**Screening crystals that contain aluminium for a target minimum direct gap**

Which of 13 crystals that contain aluminium has a minimum direct gap of 1.185 eV, within 0.100 eV? The minimum direct gap is calculated with HSEsol in VASP, one candidate at a time. The crystal structures were relaxed beforehand with PBEsol.

The mean atomic mass of every candidate is already known and is listed below.

| candidate | structure | mean atomic mass (u) |
|---|---|---|
| YSc2AlN4 | Cm | 32.7 |
| AlGaCu2O4 | Pnnm | 36.0 |
| Al2Ga3Sb5 | Imm2 | 87.2 |
| AlAs | zinc blende | 51.0 |
| AlSb | zinc blende | 74.4 |
| ScAlO3 | R3 | 24.0 |
| AlN | WC type | 20.5 |
| AlBAs2 | R3m | 46.9 |
| KAl4IO6 | P6/mmm | 30.8 |
| Y2ScAl3N6 | P3m1 | 32.3 |
| Y2ScAlO6 | P-6m2 | 34.6 |
| AlIn4As5 | Cm | 86.1 |
| AlGaInP3 | P3m1 | 50.7 |

Among crystals that contain aluminium, a higher mean atomic mass mostly goes with a smaller minimum direct gap, according to earlier results. We use this to choose the next candidate.

We begin with KAl4IO6. Its minimum direct gap comes out as 2.801 eV. To bring the value down, we pick a crystal whose mean atomic mass is higher: AlAs, at 51.0 u. The result is 2.797 eV. Since the value is too high, we choose AlSb, whose mean atomic mass is higher, at 74.4 u. Its result is 2.302 eV. The value exceeds the target, which points to a crystal with a higher mean atomic mass. Al2Ga3Sb5 has 87.2 u, and its calculation gives 1.254 eV. This is the crystal we were looking for, so the search ends here.